Calculations with PET-OMat-S in UPET are used to find the share of Co replaced by Fe that brings the lattice parameter a of Al3Co2 (C2/m) to 8.6842 Å within 0.0010 Å. Only the following settings can be evaluated: 0, 8.33, 16.67 and 25 %.

An initial run is made at 16.67 % and gives 8.7008 Å.

This is above the target. As a single run does not show in which direction to move, a second run is made at 0 %. It gives 8.6836 Å.

This meets the tolerance, and the search is complete after two runs.